We want the shear strain between [010] and [001] at which MgTi2O5 (Cmcm) has a mean nearest-neighbour distance of 1.880 Å. A deviation of up to 0.001 Å is acceptable. The calculations use PBEsol in VASP 6.6.1. Runs are available only at 0, +2.25, +4.5 and +6.75 %.

First run: at 0 %, the result is 1.887 Å. The search starts at the edge of the range of settings. That first value is already too high. So every remaining candidate lies on one side. Next comes +2.25 %. The result is 1.884 Å.

The last two runs define a straight line. That line hits the target at roughly +5.2 %. The run at +4.5 %, the nearest setting, gives 1.880 Å. This falls within the tolerance. No further runs are needed.